The aim is to find the biaxial strain in the (0001) plane at which the volume per atom of Te (P3_221) equals 31.685 Å³ to within 0.080 Å³. I use PBE+D4 calculations carried out with CP2K. For this question I was limited to -2, -1, 0, +1 and +2 %.

I start at 0 % and obtain 32.238 Å³.

At this point my result was too high. It is known that stretching a crystal usually gives it more volume, so the next setting I chose was -1 %, and it yielded 31.852 Å³.

The change was in the right direction yet too small. I move further, to -2 %, and obtain 31.465 Å³.

Neither -2 % nor -1 % reaches 31.685 Å³ within the tolerance, although these neighbouring settings enclose it. I therefore report -1 %, whose result of 31.852 Å³ is the closest. From a linear interpolation between the two results, the target would be met at about -1.4 %.